We search 9 crystals of space group P-6m2 for a shear modulus of 169 GPa, within 7 GPa, calculating one candidate at a time with HSE06 in the unnamed code. Each candidate has already had its mean nearest-neighbour distance calculated, and these earlier results are summarised below.

```
candidate   mean nearest-neighbour distance (Å)
TaRuGe                                   2.5887
NbRuGe                                   2.5886
CrMoP2                                   2.3536
LaAlGa                                   2.8037
Ta3MoN4                                  2.2015
V3MoN4                                   2.0628
Sr2NiCuAs2                               2.6741
Ta3WN4                                   2.2019
Ti3MoN4                                  2.1234
```

Earlier results for crystals of space group P-6m2 show that those with a larger mean nearest-neighbour distance mostly have a lower shear modulus, and we use this to guide the choice of the next candidate.

1. TaRuGe is calculated first, and its shear modulus is 101 GPa.
2. The result is too low, so we pick CrMoP2, which has a smaller mean nearest-neighbour distance of 2.3536 Å. Its calculation gives 171 GPa.

The search is thus finished after two runs, since this crystal is the one we set out to find.